Calculations with PBE0 in VASP 6.6.1 are used to find the pressure that brings the band gap of Ba3ZnP2S (P4/mmm) to 1.520 eV, within 0.006 eV. The structures entering these calculations are those obtained earlier by relaxation with PBE. Calculations can be done at 0, 0.5, 1 and 1.5 GPa and at no other setting.

At 0 GPa, the first run gives 1.636 eV. A value that is too high at the outermost setting leaves a single direction open. The search therefore continues with 1 GPa and obtains 1.557 eV. A straight line through the last two runs reaches the target at about 1.47 GPa. The nearest setting available is 1.5 GPa, which gives 1.518 eV. This agrees with 1.520 eV to within the tolerance, and the search is complete.